### Search over biaxial strain in the (001) plane for a target density in Ga2Cu (P4/mmm)

At what biaxial strain in the (001) plane does the density of Ga2Cu (P4/mmm) come to 7.50 g/cm³, within 0.01 g/cm³? To answer this, we ran calculations with vdW-DF-cx in SIESTA 5.4.2 at a sequence of settings. Our runs are restricted to -2.25, -1.5, -0.75 and 0 %, which means any answer must come from among these points.

At 0 %, the first calculation returned 7.28 g/cm³. Since stretching a crystal usually lowers its density, and the value found so far was too low, the search shifted to -0.75 %, where the result was 7.35 g/cm³.

Following a straight line through the previous two results, we expected to meet the target at about -2.36 %. The closest available setting, -2.25 %, gave 7.50 g/cm³. This lies within the tolerance, so the search ended here after three runs.